### Among crystals that contain titanium, a crystal with the wanted shear modulus

The question for this entry: which of 14 crystals that contain titanium has a shear modulus of 68 GPa, within 6 GPa? We calculate the shear modulus with PET-OMat-S in UPET 0.3.1, one candidate at a time.

Earlier calculations give the formation energy for each candidate, as listed below.

| candidate | formation energy (eV/atom) |
|---|---|
| ZrTi3B8 (P6/mmm) | -1.00 |
| TiNb4Ru5 (P4/mmm) | -0.28 |
| ZrHf2TiN4 (C2/m) | -1.79 |
| ZrTiW2Si4 (Pmm2) | -0.25 |
| HfTiSi2Ge2 (C2) | -0.43 |
| Ti4ZnGaC2 (P-6m2) | -0.69 |
| TiVC2 (P4/mmm) | -0.68 |
| Ti2PdSi2 (P4/mbm) | -0.80 |
| Ti5VC6 (C2/m) | -0.81 |
| ZrHf2TiC2N2 (P3m1) | -1.22 |
| Ti2NbMoSi8 (Pmm2) | -0.42 |
| TiNbSiGe (Cm) | -0.40 |
| Ti4NiPt3Ge4 (R3m) | -0.81 |
| Zr2TiNbN4 (P4/mmm) | -1.55 |

For crystals that contain titanium, earlier results show a shear modulus that is mostly lower where the formation energy is higher. We let this guide which candidate to try. Our first calculation is for Zr2TiNbN4: 127 GPa. Too high. The next candidate is ZrTi3B8, with a higher formation energy of -1.00 eV/atom, and it gives 233 GPa. The value for ZrTi3B8 moved the wrong way, which shows that the formation energy is not the whole story. We keep going. To bring the value down we choose a higher formation energy: ZrTiW2Si4 has -0.25 eV/atom and gives 49 GPa. The linear estimate says a formation energy of about -0.33 eV/atom. We pick TiNb4Ru5, whose formation energy of -0.28 eV/atom is the closest available, and obtain 61 GPa. The result is below the target. We move to a lower formation energy and pick Ti2NbMoSi8 (-0.42 eV/atom), which gives 67 GPa. That is within the tolerance, so this is the crystal we were looking for.